For GaS (single layer), find the biaxial strain in its plane at which the maximum zone-centre phonon frequency without LO shift comes to 333.0 cm⁻¹ within 2.0 cm⁻¹. Each run is a calculation with PBE in VASP. At settings other than 0, +1.2, +2.4 and +4.8 %, no runs are possible.

To begin, 0 % is tried, giving 348.0 cm⁻¹.

At the outermost setting the value was already too high. The remaining settings therefore all lie on one side, and +2.4 % comes next, giving 333.3 cm⁻¹. The search therefore ends here, after two runs, with a result close enough to 333.0 cm⁻¹.